### Screening crystals of two elements for a desired density

Among 15 crystals of two elements, one with a density of 19.9 g/cm³ within 0.6 g/cm³ is sought. Candidates are calculated one after the other with PBE using the unnamed plane-wave code. The mean atomic mass of each candidate is already known and is listed in the following table.

| candidate | structure | mean atomic mass (u) |
|---|---|---|
| Cs2Au | F-43m | 154 |
| LiTi | CsCl type | 27 |
| Bi2Se3 | R-3m | 131 |
| MoSe3 | P-62m | 83 |
| PtIr2 | P4/mmm | 193 |
| Al2C | I4/mmm | 22 |
| BiO3 | P4_132 | 64 |
| Sr4O3 | P6/mmm | 57 |
| Os2Mo | Immm | 159 |
| ScS | rock salt | 39 |
| Co2F | antifluorite | 46 |
| LiH2 | R-3m | 3 |
| GeSe5 | P4 | 78 |
| Mo2Te | F-43m | 106 |
| AlCo | P6/mmm | 43 |

Earlier results for crystals of two elements show that those with a higher mean atomic mass mostly also have a higher density. This tendency guides the choice of candidates here.

Starting with Os2Mo, the calculated density is 17.8 g/cm³. Since the result falls short of the target, the next candidate is chosen with a higher mean atomic mass. This is PtIr2, with a mean atomic mass of 193 u, and its calculation yields 20.2 g/cm³. As this value is within the tolerance of the target, the search is concluded, and this crystal is the one sought.